# Selecting among crystals with the cubic perovskite structure by their density

The question addressed here is which of 13 crystals with the cubic perovskite structure reaches a density of 7.1 g/cm³, allowing a deviation of 0.2 g/cm³. Candidates were calculated singly with SevenNet-l3i5 in SevenNet. The following table gives the previously known mean atomic mass for every candidate.

| candidate | mean atomic mass (u) |
|---|---|
| AlBiO3 | 57 |
| KAgF3 | 41 |
| BaZrO3 | 55 |
| SrZrO3 | 45 |
| CaFeH3 | 20 |
| BaBiO3 | 79 |
| LaFeSe3 | 86 |
| LaGaO3 | 51 |
| KCaCl3 | 37 |
| SrGeO3 | 42 |
| CaZrO3 | 36 |
| CsPbI3 | 144 |
| HfPbO3 | 87 |

For crystals with the cubic perovskite structure, earlier results indicate that the density is mostly higher where the mean atomic mass is higher. The choice of candidates follows this tendency.

Starting with CaFeH3, the result is 3.8 g/cm³. To raise the result, a candidate with a higher mean atomic mass is needed. BaBiO3, at 79 u, gives 7.6 g/cm³. Linear estimate from the last two points: target at a mean atomic mass of about 71 u. Closest remaining candidate: AlBiO3, at 57 u. Result: 8.7 g/cm³. Contrary to the rule of thumb, the result for AlBiO3 moved away from the target, so the mean atomic mass is evidently not the only factor. The search continues. To lower the result, a candidate with a lower mean atomic mass is needed. CaZrO3, at 36 u, gives 4.1 g/cm³. Linear estimate from the last two results: a mean atomic mass of about 50 u. The closest remaining candidate is LaGaO3, at 51 u. It gives 7.1 g/cm³. This crystal meets the target within the tolerance and is the one sought.